This search varies the pressure for TaNb2V2N5 (R3m) until its change in volume per atom comes within 0.100 % of -0.961 %. Each run uses PET-OMAD-S in UPET. Runs are possible only at 2, 4, 6 and 8 GPa.

At 2 GPa, the first result is -0.667 %.

The opening run takes an extreme setting. Its value comes out too high, so only the settings on one side stay in play. Next is 4 GPa, which gives -1.320 %.

2 GPa and 4 GPa sit next to each other in the list of settings. Their results enclose -0.961 %, but each misses it by more than the tolerance. The search stops here with 2 GPa as the closest, at -0.667 %. A straight line between the two points crosses the target near 2.9 GPa.